# Finding the biaxial strain in the (001) plane that gives Ir (fcc) a target density

We look for the biaxial strain in the (001) plane at which Ir (fcc) has a density of 21.43 g/cm³, within 0.07 g/cm³, and run optB88-vdW calculations in SIESTA 5.4.2 to find it. Runs exist only at the following settings: -3, -1.5, 0, +1.5 and +3 %.

A first run at 0 % returns 21.82 g/cm³. The value so far is too high. Since stretching a crystal usually lowers its density, the search moves to +3 %, which gives 21.11 g/cm³. A straight line through the two latest runs hits the target at roughly +1.6 %. At +1.5 %, the nearest available setting, the result is 21.45 g/cm³. The result is close enough to the target, and no further run is needed.